### Finding the strain along [0001] under uniaxial stress that gives ZrTaNb2N4 (P-6m2) a chosen uniaxial stress

We want to know at which strain along [0001] under uniaxial stress the uniaxial stress of ZrTaNb2N4 (P-6m2) comes to −7.8 GPa, allowing a deviation of 2.0 GPa. Calculations with rev-vdW-DF2 in CP2K 2026.2 give the answer. Keep in mind that the settings are fixed in advance. Only -3, -1.5, +1.5 and +3 % can be used.

We start at −3 %. This gives −16.9 GPa. To correct a value that is too low, we use the fact that more stretching needs more tensile stress. This leads to −1.5 %, and the run gives −8.4 GPa. Since this is close enough to −7.8 GPa, the search is complete.